We need the strain along [110] under uniaxial stress that brings the uniaxial stress of In2SbAs (P-4m2) to 0.15 GPa, within 0.04 GPa. Runs are made with LDA in CP2K 2026.2. We can run at -1, -0.5, +0.5 and +1 % and at no other setting.

The first run is at -1 %. It gives -0.37 GPa. The last result was too low. The next step follows because more stretching needs more tensile stress. It is -0.5 %, which gives -0.16 GPa.

A straight line through the last two runs reaches the target at about +0.24 %. The nearest available setting is +0.5 %. It gives 0.17 GPa. This falls within the tolerance, and the search is done.